**Finding the share of Mg replaced by Zn at which Mg2SeS (I-42d) reaches a chosen refractive index**

Calculations with r2SCAN in the unnamed plane-wave code are used to find out which share of Mg replaced by Zn brings the refractive index of Mg2SeS (I-42d) to 2.305, to within 0.020. Calculations can only be carried out at the following settings: 0, 25, 50, 75 and 100 %.

The first run, at 25 %, gives 2.101. This is lower than the target. To see which direction helps, a second run is made at 75 %, with a result of 2.317.

This result is close enough to the target of 2.305, and the search stops after two runs. Interpolation between the runs gives about 72.2 % as the setting for exactly 2.305.